The question here concerns Co5NiIr2 (C2/m): what strain along [100] under uniaxial stress brings its volume per atom to 11.38 Å³, give or take 0.01 Å³? Calculations with PBEsol, carried out in VASP, provide the answer. For this question we are restricted to runs at -1.6, -0.8, 0, +0.8 and +1.6 %.

At 0 %, the initial run gives a value of 11.47 Å³.

The result up to this point is too high. It is known that stretching a crystal usually gives it more volume, so the setting has to be shifted accordingly, and with -1.6 % the calculation gives 11.38 Å³. The result is close enough to the target value of 11.38 Å³ to fall within the tolerance, and the search is complete after two runs.